Using SevenNet-l3i5+D3(BJ) in SevenNet 0.13.0, we searched for the share of N replaced by Si at which GaIn3N4 (Pm) has a lattice parameter a of 5.7680 Å, within 0.0200 Å. Only 0, 6.25, 12.5 and 25 % are available as settings for the runs.

A first calculation at 6.25 % yields 5.6903 Å. This is too low. To find the direction, we made a second run at 25 %, which gives 5.9467 Å. From a straight line through the last two results, the target lies at about 11.9 %. At 12.5 %, the closest setting, the value is 5.7684 Å. This is within the tolerance, and the search ends.